Out of 12 crystals that contain carbon, we look for a crystal whose density comes to 6.94 g/cm³, allowing 0.40 g/cm³. Its density is computed candidate by candidate with PBEsol in VASP. Below, the candidates are listed together with their mean atomic mass, which is already known.

```
candidate   structure  mean atomic mass (u)
Si2PbC3         I-4m2                 49.90
ZnC6           P6/mmm                 19.64
Ta2Cr2CN3        C2/m                 64.99
LaYB4C4          P4/m                 31.91
Hf3Nb4C3N4         Cm                 71.37
Si7Ge4C            Cm                 41.59
SiGePbC          P3m1                 79.98
Hf4CN2          I-4m2                107.71
Ga3InC3         P-6m2                 51.43
Ti8SeC2S         C222                 43.17
Ta3CN2           Ima2                 97.15
Nb2CN            Amm2                 52.96
```

In earlier results for crystals that contain carbon, a higher mean atomic mass has mostly been accompanied by a higher density. We use this trend to decide which of the candidates to examine.

1. Taking LaYB4C4 first, we obtain 4.96 g/cm³.
2. Since the value lies below the target, we turn to a crystal with a higher mean atomic mass, namely Ti8SeC2S with 43.17 u, and obtain 4.60 g/cm³.
3. Ti8SeC2S brings the value further from the target, contrary to the guide. The mean atomic mass is therefore not all that counts, and the search continues. Because the last value is too low, the next candidate should have a higher mean atomic mass. Nb2CN, at 52.96 u, is chosen and yields 8.18 g/cm³.
4. A linear estimate from the last two results places the target at a mean atomic mass of roughly 49.57 u. Among those left, Si2PbC3, with 49.90 u, is nearest, and its result is 6.61 g/cm³.

This crystal is therefore the one the search was looking for.